## Control of minimum direct gap in Al3SbAs2 (P3m1) by strain along [0001] under uniaxial stress

We determine the strain along [0001] under uniaxial stress at which the minimum direct gap of Al3SbAs2 (P3m1) reaches 1.379 eV to within 0.006 eV, using G0W0@PBE calculations in ABINIT. Prior to these calculations, all structures were relaxed using PBEsol. Runs are available exclusively at -1.5, -0.75, 0 and +0.75 %, and no intermediate settings were examined.

Starting at 0 %, we obtain 1.311 eV.

The value so far is below the target. To establish the direction of change, a second run is made at −1.5 %, returning 1.377 eV.

The target is reproduced within the tolerance, and the search terminates at this point.